We search for the thickness of a film with (11-20) faces at which the ionisation energy of Cd2PCl (R3m) equals 5.51 eV within 0.02 eV, using r2SCAN in the unnamed plane-wave code. Runs can only be done at 4.3, 6.5, 8.6 and 10.8 Å. Nothing in between is available.

The first run, at 10.8 Å, gives 5.09 eV. Run 1 was at an end of the available range. The value was too low. The search continues on the one remaining side. Setting 6.5 Å gives 5.55 eV. The target lies between the results at 6.5 Å and 10.8 Å, so the next run is at 8.6 Å, between them. It gives 5.51 eV. This meets the target: at 8.6 Å, the value is 5.51 eV.